Question: at which biaxial strain in the (0001) plane does the band gap of La2O3 (P6/mmm) reach 1.48 eV, within 0.01 eV? Calculations with WC in FLEUR answer it. Relaxation of the structures was done earlier, with PBEsol. Runs are available only at -2, -1, 0, +1 and +2 %.

Run 1 at +2 % gives 1.53 eV. First run: extreme setting, value too high. Remaining settings lie on one side. Run at 0 % gives 1.43 eV. By a straight line through the last two results, the target lies near +1.0 %. So the next run is at +1 %. It gives 1.48 eV. This is within the tolerance. The search ends.